Screening crystals that contain niobium for a target mean nearest-neighbour distance

Which of 12 crystals that contain niobium has a mean nearest-neighbour distance of 2.1480 Å, within 0.0300 Å? To answer this, the mean nearest-neighbour distance of one candidate after another is calculated with PBEsol in VASP.

The table below gives the known mean atomic mass of every candidate.

\begin{tabular}{lrr}
\hline
candidate & structure & mean atomic mass (u) \\
\hline
NbAl2 & fluorite & 49 \\
Ti4NbRuC3N3 & Pm & 39 \\
Ti2TaNbO8 & Pm & 41 \\
ScNbSi2 & Pmn2\_1 & 49 \\
Nb2N & P-31m & 67 \\
NbSbO4 & P4/mmm & 46 \\
NbPtSi2 & Pmmm & 86 \\
HfTi2NbSi4 & Pmmm & 60 \\
TaNb3Bi4 & Pmm2 & 162 \\
Lu2TaNbO8 & C2 & 63 \\
NbMoAs2 & Pmm2 & 85 \\
Zr2NbVO8 & Cmm2 & 38 \\
\hline
\end{tabular}

In earlier results for crystals that contain niobium, candidates with a higher mean atomic mass have mostly had a larger mean nearest-neighbour distance. This is used here to narrow the choice. Starting with TaNb3Bi4, we obtain 2.8520 Å. The value is above the target. The next candidate therefore has a lower mean atomic mass: NbPtSi2, at 86 u, gives 2.6512 Å. To bring the value down toward the target, we move to a lower mean atomic mass with Zr2NbVO8, whose mean atomic mass is 38 u. Its result is 1.9973 Å. As the result falls short of the target, we turn to a crystal with a higher mean atomic mass, namely NbAl2 (49 u), which yields 2.6835 Å. As the result exceeds the target, we turn to a crystal with a lower mean atomic mass, namely Ti2TaNbO8 (41 u), which yields 1.9680 Å. A straight line through the last two results puts the target at a mean atomic mass of about 43 u. Of the crystals left, NbSbO4 comes nearest (46 u), and it gives 2.1672 Å. This crystal meets the requirement, and the search is complete after six runs.